The question is which strain along [1-100] under uniaxial stress brings the minimum direct gap of Si3Ge3N8 (P-6) to 3.12 eV, within 0.01 eV. Calculations with PBEsol in GPAW 26.7.0 answer it. The available settings are -1.5, 0, +1.5 and +3 %. No others can be run.

Run one is at +3 %. It gives 2.86 eV.

The first setting lay at the edge of the range. The resulting value was too low. The search could only continue in one direction. It continued with 0 %. The value there is 3.08 eV.

The last step went the right way, but not far enough. The next run goes further, to -1.5 %. It gives 3.14 eV.

No setting meets the target. The neighbouring settings -1.5 % and 0 % bracket 3.12 eV. Neither result is within the tolerance. The closer one is -1.5 %, at 3.14 eV. A straight line between the two reaches 3.12 eV at about -1.0 %.